For GaSe (P6_3mc), I searched for the biaxial strain in the (0001) plane that gives a minimum direct gap of 1.00 eV within 0.06 eV, using calculations with PBE+D3(BJ) in the unnamed plane-wave code. Only -2.4, -1.2, 0, +1.2 and +2.4 % could be used as settings in my runs.

At +1.2 %, where I began, the value came out as 0.56 eV. Since the result was too low and a single run did not show the direction, I ran a second calculation at 0 %, which gave 0.83 eV. I drew a straight line through my last two results, which crosses the target near -0.8 %. The nearest setting available was -1.2 %, giving 1.12 eV. So the search ended here. The settings -1.2 % and 0 % are next to each other, and their results bracket 1.00 eV without either being close enough. I report -1.2 % as the closest, with 1.12 eV. Drawing a straight line between the two results, I estimate that the target would be reached at about -0.7 %.

For reference, the table gives each of these runs in the sequence I ran them.

```json
[
  {"strain (%)": 1.2, "minimum direct gap (eV)": 0.56},
  {"strain (%)": 0, "minimum direct gap (eV)": 0.83},
  {"strain (%)": -1.2, "minimum direct gap (eV)": 1.12}
]
```